Given 10 crystals that contain antimony, we look for one whose effective electron mass equals 0.9 mₑ within 0.1 mₑ, calculating candidates one by one with PBEsol in Quantum ESPRESSO 7.5.

From earlier calculations, the candidates have the following minimum direct gap:

\begin{tabular}{lr}
\hline
candidate & minimum direct gap (eV) \\
\hline
B2SbP (P-4m2) & 0.652 \\
Rb3Sb2Cl9 (P321) & 2.397 \\
Al2InSb2As (I-4m2) & 0.354 \\
LiSbTe2 (P-3m1) & 0.744 \\
Ca3SbN (Pm-3m) & 0.332 \\
NaSbO3 (R-3) & 2.922 \\
ScGaSb2 (P3m1) & 0.493 \\
Cs3Sb2Cl9 (P321) & 2.237 \\
Al4SbAs3 (P3m1) & 0.571 \\
TiIrSb (half-Heusler) & 1.730 \\
\hline
\end{tabular}

The choice is guided by a trend seen in earlier results for crystals that contain antimony: a larger minimum direct gap mostly comes with a larger effective electron mass.

For B2SbP, the first candidate, the calculation gives 0.3 mₑ. This is too low, so a crystal with a larger minimum direct gap is tried next: Rb3Sb2Cl9, whose minimum direct gap is 2.397 eV. It gives 0.9 mₑ. This crystal is the one sought, and the search ends.